The question here is which biaxial strain in its plane gives TaMoS4 (single layer) a mean nearest-neighbour distance of 2.4243 Å, within 0.0020 Å. We calculate the mean nearest-neighbour distance with PBEsol, using GPAW. Only the settings 0, +1.5, +3 and +4.5 % are open to us for calculations.

The search starts at 0 %, where the result is 2.4147 Å. The current value is too low, and stretching a crystal usually moves its atoms apart. The next setting is therefore +1.5 %. It returns 2.4249 Å. This meets the target of 2.4243 Å within the tolerance, and the search finishes after two runs. An interpolation between the runs gives about +1.41 % as the setting for exactly 2.4243 Å.